We want to find the strain along [001] under uniaxial stress at which ScInN2 (P4/mmm) has a transverse strain of -0.27 %, give or take 0.03 %. To find it, we run PBEsol calculations in SIESTA 5.4.2. The available settings are limited to -1, -0.5, +0.5 and +1 %.

The first run, at +0.5 %, gives -0.13 %. Our current value is too high, and a crystal that is stretched in one direction usually shrinks across it. The search therefore moves to +1 %, which gives -0.26 %. The result falls within the tolerance, so the search is finished after two runs.